Here the goal is an electron affinity of 4.33 eV, to within 0.06 eV, and the candidates are 15 films that contain boron. Using PBE in VASP 6.6.1, we calculate them one at a time.

Previous calculations provide a starting point: the band gap of each candidate, shown here.

```
candidate           crystal structure                    film  band gap (eV)
AlB2P3(11-20)                    P3m1                   3.4 Å          1.526
Al5Ga3B2N10(11-20)                  –   8 Å, B at the surface          2.093
LiBC(11-20)                  P6_3/mmc                   8.2 Å          1.218
YInB2N4(010)                       Cm                   5.8 Å          0.800
Al2GaB3P3N3(10-10)               P31m                   9.6 Å          1.562
GaBPN(11-20)                      R3m                   4.8 Å          0.470
InBBiAs(11-20)                    R3m                   4.1 Å          0.760
BAsO4(100)                        I-4                   4.6 Å          2.732
Al5B5Sb2As8(11-20)                  –  9 Å, Sb at the surface          0.407
B2PN(11-20)                       R3m                   5.8 Å          1.173
In2BSb2P(11-20)                  P3m1                   8.4 Å          0.308
InBPN(11-20)                     P3m1                  10.1 Å          0.303
B3SbP2(11-20)                    P3m1                   8.5 Å          0.155
BSb(110)                  zinc blende                   7.5 Å          0.199
B2AsN(010)                       C2/m                   6.6 Å          0.291
```

For films that contain boron, earlier results show that band gap and electron affinity tend to move in opposite directions: a larger band gap mostly means a smaller electron affinity. We use this to pick the next candidate. The search begins with InBBiAs(11-20), giving 3.96 eV. The result is below the target, so we turn to a crystal with a smaller band gap, namely BSb(110) (0.199 eV), which gives 4.54 eV. On a straight line through the last two results, the target falls at a band gap of about 0.402 eV. So we try Al5B5Sb2As8(11-20), the closest one left at 0.407 eV, and get 4.32 eV. This is the crystal we were looking for.